For FeCo2 (R3m), which biaxial strain in the (10-10) plane gives a maximum atomic spin moment of 2.686 μB? A result within 0.006 μB counts. We find out with vdW-DF2 in SIESTA. The geometry of each crystal was relaxed earlier, using PBEsol. Keep the available settings in mind. They are -3, -1.5, 0, +1.5 and +3 %, and nothing in between.

The first try is at −1.5 %, and it gives 2.657 μB. Too low. We do not yet know which way the setting should move. A second run at +1.5 % gives 2.721 μB.

From the last two runs, a linear estimate puts the target at about −0.1 %. We take 0 %, the closest available. It gives 2.689 μB. The search ends here, after three runs, since this result meets the target within the tolerance.